## Tuning the mean nearest-neighbour distance of TiN (rock salt) by strain along [111] under uniaxial stress

Which strain along [111] under uniaxial stress gives TiN (rock salt) a mean nearest-neighbour distance of 2.1134 Å, within 0.0004 Å? Runs with PBEsol in CP2K settle it. The search is limited to 0, +0.8, +1.6 and +2.4 %, as runs at other settings are not possible.

Starting at 0 % gives 2.1049 Å.

+0.8 % comes next, because stretching a crystal usually moves its atoms apart and the value so far is too low. It gives 2.1076 Å.

A straight line through the last two runs reaches the target at about +2.52 %. The nearest available setting is +2.4 %, which gives 2.1134 Å.

Close enough to the target. Search finished after three runs.